### Selecting from crystals that contain oxygen by density

The aim is to find, among 12 crystals that contain oxygen, one with a density of 8.85 g/cm³ (tolerance 0.20 g/cm³). Candidates are calculated one by one using WC in Quantum ESPRESSO. Each candidate's mean atomic mass, known in advance, is as follows.

```
candidate                  mean atomic mass (u)
Mg3SeO2 (P-3m1)                              31
HfSO (P2_13)                                 76
LiTaO3 (R3c)                                 47
NaLaZr2O6 (P4/mmm)                           44
Sr2SnPbO6 (I4/m)                             60
Ca3SnO (Pm-3m)                               51
NaRePb2O6 (Fm-3m)                            72
TiGeO3 (cubic perovskite)                    34
MgIn4CdO8 (F-43m)                            52
CaZrTiPbO6 (Pm)                              48
LaLuO3 (P3m1)                                72
TaO (Pm-3m)                                  98
```

Earlier results for crystals that contain oxygen show that those with a higher mean atomic mass mostly have a higher density, and this guided the choice of candidates. First candidate: CaZrTiPbO6, 6.00 g/cm³. To bring the value up, a candidate with a higher mean atomic mass is needed. NaRePb2O6, whose mean atomic mass is 72 u, gives 8.98 g/cm³. This crystal meets the target within the tolerance, and the search finished after two runs.